Adjusting the biaxial strain in the (001) plane to obtain a chosen mean nearest-neighbour distance for Si3Ge2Sn (Imm2)

At which biaxial strain in the (001) plane does the mean nearest-neighbour distance of Si3Ge2Sn (Imm2) come to 2.4498 Å, within 0.0010 Å? This is determined here by calculations with PBE, carried out in CP2K. Runs can be performed at -1, -0.5, 0, +0.5 and +1 %, and at no settings in between.

We start at 0 %, where the calculation yields 2.4613 Å. At this point the result is too high. It is known that stretching a crystal usually moves its atoms apart. This points the search toward -1 %, where the value is 2.4504 Å. Since this falls within the tolerance, the search is finished.